# Solution: choosing the biaxial strain in the (0001) plane that gives ScSb3Te2Se4 (R3m) its wanted mean nearest-neighbour distance

The task is to find the biaxial strain in the (0001) plane at which ScSb3Te2Se4 (R3m) has a mean nearest-neighbour distance of 2.8245 Å, within 0.0009 Å. The runs use LDA in CP2K. The setting must be one of -1, -0.5, 0, +0.5 and +1 %, as no other runs are possible.

The first run, at 0 %, gives 2.8332 Å. Next step: −0.5 %, chosen because the value is too high and stretching a crystal usually moves its atoms apart. This run gives 2.8286 Å.

A straight line through the last two runs reaches the target at about −0.95 %. The nearest available setting is −1 %, which gives 2.8241 Å. Since this lies within the tolerance of the target value, no further runs are needed.

For reference, here are all the runs in the sequence in which they were made.

\begin{tabular}{lr}
\hline
strain (\%) & mean nearest-neighbour distance (Å) \\
\hline
0 & 2.8332 \\
-0.5 & 2.8286 \\
-1 & 2.8241 \\
\hline
\end{tabular}